The question is which of 10 crystals that contain indium has a band gap of 0.848 eV, within 0.070 eV. I calculate the band gap with PBE in GPAW 26.7.0, one candidate at a time. The structures come from an earlier relaxation with LDA, not with the method used here.

Each candidate's mean atomic mass, already known beforehand, is in the table below.

```
candidate     structure  mean atomic mass (u)
AlInAsP              Pm                  61.9
ScAl4InN6            Cm                  29.3
ScInN2             P3m1                  46.9
In2SbP            P-4m2                  95.6
AlIn4Sb2P3           Cm                  82.3
InSb        zinc blende                 118.3
In2Cd3SnO8           Cm                  58.1
GaIn5P6              Pm                  69.1
InCuPI              R3m                  84.1
GaIn3P4           P-43m                  67.3
```

Earlier results for crystals that contain indium show that those with a higher mean atomic mass mostly have a smaller band gap, and I use that to guide the choice. The first candidate is InSb, with a band gap of 0.000 eV. The value is too low. Next is In2SbP, with a lower mean atomic mass of 95.6 u, and it gives 0.000 eV. Since the result lies below the target, I pick GaIn5P6, whose mean atomic mass is lower at 69.1 u. It gives 0.816 eV. That is within the tolerance, so this is the crystal the search was for.